Our goal was a volume per atom of 14.625 Å³, within 0.010 Å³, for Al7Mo6 (R-3m). The question was which strain along [11-20] under uniaxial stress gave this, and we found out by calculation with PBEsol in VASP. We restricted ourselves to -0.8, 0, +0.8 and +1.6 %, because no calculations could be carried out at any other setting.

Our first run was at -0.8 %. It gave 14.598 Å³. We were too low at this stage. Since stretching a crystal usually gives it more volume, we moved to +0.8 %, on the side that should correct this. That run gave 14.728 Å³. With the target between the results at -0.8 % and +0.8 %, we chose 0 % as the next setting. It gave 14.663 Å³. The search ended without a setting that worked. The target of 14.625 Å³ lay between the results for -0.8 % and 0 %, which were neighbours among the available settings, but neither result was within the tolerance. The closer one was -0.8 %, with 14.598 Å³. A straight line between the two results reached the target at about -0.47 %.